Tuning the minimum direct gap of Na4BrCl3 (Pm-3m) through the biaxial strain in the (001) plane

The aim of this part of the work was to locate the biaxial strain in the (001) plane for which the minimum direct gap of Na4BrCl3 (Pm-3m) equals 4.576 eV within a tolerance of 0.010 eV. The calculations were carried out with PBE in VASP 6.6.1. Since runs are possible only at 0, +1.5, +3 and +4.5 %, the answer is restricted to these values.

The first calculation, at 0 %, gives 4.732 eV. With the first run at the edge of the range giving too high a value, the search could continue in one direction only, and the run at +3 % then gave 4.569 eV. This value lies within the tolerance, so the search was complete after two runs.